### Crystals of space group P-3m1 that contain sulfur: selection by volume per atom

This section searches 12 crystals of space group P-3m1 that contain sulfur for one with a volume per atom of 21.623 Å³ to within 0.100 Å³, calculating the volume per atom of each candidate in turn with rVV10 in VASP.

The mean atomic mass of each candidate is already known:

```
candidate  mean atomic mass (u)
ZrSn3S8                   58.65
ZrTiS4                    44.56
Nb3SnS8                   54.49
TiVS4                     37.84
HfVSe2S2                  75.25
WSnSe2S2                  87.44
PtSn3S8                   67.31
NbSnSe2S2                 72.28
TiNbSe2S2                 60.47
NbSn2S6                   58.08
Ge3Se2S4                  56.01
HfSeS                     96.51
```

Among crystals of space group P-3m1 that contain sulfur, a higher mean atomic mass mostly goes with a larger volume per atom, according to earlier results. The choice of the next candidate follows this trend. First, WSnSe2S2 is calculated, giving 22.602 Å³. The value is above the target. The next candidate, HfVSe2S2, has a lower mean atomic mass (75.25 u) and gives 21.685 Å³. This meets the target within the tolerance, and the search among the crystals ends here.